Which of 13 crystals that contain tin has a minimum direct gap of 2.11 eV, to within 0.10 eV? We calculate the minimum direct gap with PBEsol in Quantum ESPRESSO 7.5, one candidate at a time. Earlier calculations have already provided the formation energy for all candidates. They are collected in the following table.

```
candidate,structure,formation energy (eV/atom)
Ge3Sn2Te3S2,Cm,-0.23
BaCaSn2O6,Fm-3m,-2.23
SnSiO4,C222_1,-2.10
NaLiMoSnO6,R3,-1.92
SnO2,P6_322,-1.30
Sr2HfSnO6,Fm-3m,-2.86
LaTiAlSnO6,F-43m,-2.85
Mg2SiSnP4,I-4,-0.35
Sr2HfSnO6,I4/m,-2.92
Sr2HfSnO6,P4/mmm,-2.87
BaSrSnO4,Cmc2_1,-2.42
Ba3Ti2SnO9,Pmm2,-2.91
HfSiGeSnO8,P2,-2.44
```

Earlier results for crystals that contain tin show that those with a higher formation energy mostly have a smaller minimum direct gap. We use this to guide the choice.

The first candidate is Sr2HfSnO6 (P4/mmm), and its minimum direct gap comes out as 3.06 eV. Since we are above the target, we choose a crystal with a higher formation energy. SnSiO4, at −2.10 eV/atom, gives 3.00 eV. Too high, then, and so the next candidate should have a higher formation energy. We take NaLiMoSnO6 (−1.92 eV/atom) and find 2.53 eV. This is too high, so we turn to a crystal with a higher formation energy: SnO2, whose formation energy is −1.30 eV/atom. It gives 2.13 eV. The search is finished, since this crystal comes close enough to 2.11 eV. It took four runs.